Finding a crystal with a specified formation energy among crystals that contain tungsten

Among 10 crystals that contain tungsten, we seek one with a formation energy of -0.1255 eV/atom within 0.0200 eV/atom. The calculations use PBE+D3(BJ) as implemented in GPAW 26.7.0, one candidate at a time.

For each candidate, the volume per atom is known from previous calculations. These values are shown below.

| candidate | structure | volume per atom (Å³) |
|---|---|---|
| TaW3Te2S6 | P-6m2 | 19.20 |
| W3MoTe4Se4 | Pmm2 | 22.11 |
| W2Mo2Te3Se4S | Pm | 21.03 |
| W4Te3S5 | P3m1 | 19.64 |
| WS3 | P6/mmm | 27.43 |
| TiW2MoS8 | P3m1 | 17.53 |
| W4Se7S | Cm | 19.51 |
| HfW2SnS8 | Pmm2 | 19.76 |
| Nb2W2Se5S3 | P3m1 | 19.53 |
| ReWS4 | P-3m1 | 17.08 |

Earlier results for crystals that contain tungsten show that a larger volume per atom mostly goes with a higher formation energy. This trend guides the choice of candidates.

The first candidate is W4Te3S5. Its formation energy comes out as -0.5686 eV/atom. The result is too low. We therefore pick a crystal with a larger volume per atom: WS3, at 27.43 Å³. It gives -0.1174 eV/atom. The search is complete after two runs, as this crystal meets the target within the tolerance.